# Crystals that contain sulfur screened for a target band gap

This entry records the search for a crystal, among 11 crystals that contain sulfur, with a band gap of 1.5 eV, within 0.1 eV. The band gap is calculated with GLLB-SC in GPAW, one candidate at a time. Relaxation of the crystal structures had been carried out beforehand with r2SCAN. The table below gives the known mean atomic mass for every candidate.

\begin{tabular}{lrr}
\hline
candidate & structure & mean atomic mass (u) \\
\hline
ZnCd3SeS3 & Pm & 72 \\
Mg3CdTeS3 & P3m1 & 51 \\
TlS & I4/mcm & 118 \\
CdPbSeS & P6\_3mc & 108 \\
GeSeS & I2\_12\_12\_1 & 61 \\
ZnBeHgS3 & P3m1 & 62 \\
ZnS & P4\_2/mnm & 49 \\
Pb2SeS & R-3m & 131 \\
Tl3AsSeS2 & Cm & 119 \\
Hf2Ti2SeS7 & Cm & 63 \\
ZnCd5SeS5 & Cm & 72 \\
\hline
\end{tabular}

Previous results for crystals that contain sulfur suggest that the band gap is mostly smaller when the mean atomic mass is higher, and the candidates are chosen accordingly.

For the first candidate, ZnS, the calculation yields 3.9 eV. That is too high, so the next candidate has a higher mean atomic mass: Pb2SeS, at 131 u. It gives 1.1 eV. Linear estimation from the two latest results points to a mean atomic mass near 119 u. The remaining candidate closest to this is Tl3AsSeS2 (119 u), for which the result is 2.1 eV. After three runs, the search is closed without a result. The rule used to select candidates, taken together with the values already computed, places the required mean atomic mass between 119 u and 131 u. No untried candidate lies in this range. Of the crystals examined, Pb2SeS came nearest, with 1.1 eV.